For SiC (zinc blende) we set out to find the share of Si replaced by Ge at which its linear thermal expansion coefficient at 300 K reaches 3.03 ×10⁻⁶/K, within 0.06 ×10⁻⁶/K, by calculation with PET-OMAD-S in UPET. The calculations could only be carried out at 0, 25, 50, 75 and 100 %, so the answer has to be read from these settings.

A first run at 0 % yielded 2.40 ×10⁻⁶/K. Since the first result was too low and had come from a setting at the edge of the range, every remaining candidate lay on a single side of it. The search moved to 25 %, and this run gave 2.72 ×10⁻⁶/K.

Following a straight line through the previous two results, we expected to meet the target at about 49 %. The closest available setting, 50 %, gave 2.99 ×10⁻⁶/K. That is close enough to the target of 3.03 ×10⁻⁶/K, and no further runs were needed.

For reference, every run mentioned above is collected in the following table in the order it was carried out.

\begin{tabular}{lr}
\hline
share replaced (\%) & linear thermal expansion at 300 K (×10⁻⁶/K) \\
\hline
0 & 2.40 \\
25 & 2.72 \\
50 & 2.99 \\
\hline
\end{tabular}